Here 12 crystals of three elements are screened for a maximum zone-centre phonon frequency without LO shift of 790 cm⁻¹, within 20 cm⁻¹. The maximum zone-centre phonon frequency without LO shift of each candidate is computed separately with GFN1-xTB in tblite.

The candidates are listed below together with their bulk modulus. Each value is taken from earlier calculations.

```
candidate,structure,bulk modulus (GPa)
GaIn5P6,P3m1,68.9
In5AsP4,R3m,64.5
Si3SnC4,Amm2,193.6
In5As3P2,Imm2,58.4
Al2In3P5,Imm2,69.4
In2AsP,I-42d,59.6
Si5SnN8,Pm,147.2
ZnPb6Se7,R-3m,70.7
TaW3S8,Pmm2,63.2
TiSi4C5,P3m1,192.2
Al3AsP2,P3m1,69.4
ZrTi4N5,R-3m,236.0
```

Among crystals of three elements, a higher bulk modulus mostly goes with a higher maximum zone-centre phonon frequency without LO shift, as earlier results show. The search uses this to choose the next candidate.

The first calculation is for Al3AsP2. It yields a maximum zone-centre phonon frequency without LO shift of 414 cm⁻¹. Being below the target, this calls for a candidate with a higher bulk modulus. TiSi4C5, at 192.2 GPa, gives 798 cm⁻¹. The target was 790 cm⁻¹, and this result lies within the tolerance. This crystal is therefore the one that was sought.